The task was to identify, among 10 crystals that contain cadmium, a crystal with a Debye temperature of 185 K ± 2 K. I calculated candidates one by one using Stillinger-Weber in LAMMPS. From earlier calculations I already have the mean nearest-neighbour distance for every candidate, as shown in the following table.

| candidate | structure | mean nearest-neighbour distance (Å) |
|---|---|---|
| Zn3Cd2Te2Se3 | R3m | 2.55 |
| Cd6TeSe5 | P3m1 | 2.63 |
| Zn2Cd3HgTe6 | P1 | 2.70 |
| ZnCd3Te2Se2 | Cmm2 | 2.60 |
| HgCdSe2 | Pmn2_1 | 2.62 |
| CdHg2Se3 | Imm2 | 2.63 |
| Zn3CdTeSe2S | Pmm2 | 2.46 |
| ZnCdTe2 | P-4m2 | 2.69 |
| Zn2Cd4Te4SeS | C2 | 2.61 |
| Cd4HgTe4Se | P1 | 2.72 |

Among crystals that contain cadmium, earlier results indicate that a larger mean nearest-neighbour distance usually comes with a lower Debye temperature. This tells me which candidate to try.

I began with Zn2Cd4Te4SeS, whose Debye temperature I calculated as 219 K.

The result is above the target. Next came ZnCdTe2, with a larger mean nearest-neighbour distance of 2.69 Å, which gave 197 K.

Since the value exceeds the target, I took Cd4HgTe4Se, whose mean nearest-neighbour distance is larger at 2.72 Å. The result was 186 K.

This crystal is the one I was looking for.